### Finding a crystal with a given band gap among crystals that contain gallium

Here is a search problem. Which of these 11 crystals that contain gallium has a band gap of 1.678 eV to within 0.200 eV? We answer it with VASP 6.6.1 at the r2SCAN level, one candidate after another. All crystal structures were first relaxed with PBEsol, and the calculations were then done on those structures. The table below gives the mean atomic mass of each candidate, which is known beforehand.

```
candidate     structure  mean atomic mass (u)
AlGaIn3P5          Imm2                    60
AlGa2InP2N2          Pm                    46
Mg2Sc2AlGaO8         Pm                    26
AlGa3In2Sb6        C222                   100
Ga2InBi3          P-3m1                   147
Sc2GaInO6            R3                    37
MnGaNiPt          F-43m                    95
AlGaPN               Pm                    35
GaIn3P4            Pmmm                    67
Ga3AsP2            P3m1                    58
GaFe3             Fm-3m                    59
```

Among crystals that contain gallium, a higher mean atomic mass has mostly gone with a smaller band gap in earlier results, which tells us where to look.

Starting with Ga2InBi3, we get 0.000 eV. This is too low, so a crystal with a lower mean atomic mass is chosen next: AlGa3In2Sb6, with a mean atomic mass of 100 u. It gives 0.000 eV. Since the result is too low, AlGaIn3P5 comes next. Its mean atomic mass of 60 u is lower. The calculation gives 1.621 eV. So this crystal is the one we were looking for.